Calculations with PBEsol in SIESTA 5.4.2 are used to identify, among 9 crystals that contain zinc, a crystal with a net spin moment per atom of 0.799 μB, within 0.050 μB. Candidates are taken one at a time.

Earlier calculations give the following values of mean nearest-neighbour distance for the candidates.

```
candidate          mean nearest-neighbour distance (Å)
ZnCr2Ni (P4/mmm)                                  2.48
Mn2ZnNi (P4/mmm)                                  2.50
MnZnCdS3 (Imm2)                                   2.38
Zn5NiO6 (P3m1)                                    1.96
Zn5CuO6 (P3m1)                                    1.96
VZn2Ge (P4/mmm)                                   2.64
Mn2ZnTe4 (spinel)                                 2.67
Zn2CoAu (P4/mmm)                                  2.52
MnZnO3 (I4/mcm)                                   1.90
```

Previous results for crystals that contain zinc show mean nearest-neighbour distance and net spin moment per atom rising together in most cases, those with a larger mean nearest-neighbour distance having a larger net spin moment per atom. This was used to direct the search. For the first candidate, MnZnCdS3, the net spin moment per atom comes out as 0.000 μB. Since the result is too low, Mn2ZnTe4 is chosen next for its larger mean nearest-neighbour distance of 2.67 Å. Its calculated value is 1.121 μB. A linear estimate based on the two most recent results suggests a mean nearest-neighbour distance near 2.59 Å. Calculated next is VZn2Ge, the nearest remaining at 2.64 Å, giving 0.212 μB. Within the set of candidates, the search produced no match. According to the results and the rule governing the search, a mean nearest-neighbour distance between 2.64 Å and 2.67 Å would be required. No untried candidate has a value in this interval. The result closest to it was 1.121 μB, for Mn2ZnTe4.